**Matching a desired maximum zone-centre phonon frequency without LO shift within a set of crystals of three elements**

To find a crystal among 8 crystals of three elements whose maximum zone-centre phonon frequency without LO shift is 332.8 cm⁻¹, within 20.0 cm⁻¹, we run rev-vdW-DF2 calculations in VASP for one candidate at a time. We begin from the volume per atom of each candidate, known from earlier calculations and shown in the table below.

\begin{tabular}{lrr}
\hline
candidate & structure & volume per atom (Å³) \\
\hline
Ta3AlC & Pm-3m & 15.6 \\
Ge2TeSe & P2\_1/m & 25.8 \\
Ge4TeSe3 & Pm & 24.7 \\
Ge4TeSe3 & P4mm & 24.1 \\
Ga2AsBr & R3m & 28.3 \\
ReSeS & P-3m1 & 18.5 \\
FeH2O2 & P-3m1 & 8.0 \\
WTeSe & P-6m2 & 22.9 \\
\hline
\end{tabular}

Earlier results for crystals of three elements show that those with a larger volume per atom mostly have a lower maximum zone-centre phonon frequency without LO shift. This guides the choice of the next candidate. A first calculation for Ge4TeSe3 (P4mm) yields a maximum zone-centre phonon frequency without LO shift of 195.5 cm⁻¹. That falls short, so a crystal with a smaller volume per atom is next. For WTeSe, with a volume per atom of 22.9 Å³, we find 286.9 cm⁻¹. Being below the target, this points to a smaller volume per atom, so we try ReSeS at 18.5 Å³. It yields 377.8 cm⁻¹. Here the search comes to an end without success. According to the guiding rule and the values computed so far, the wanted crystal should have a volume per atom from 18.5 Å³ to 22.9 Å³, but no untried candidate lies in that range. The nearest result was that of ReSeS, 377.8 cm⁻¹.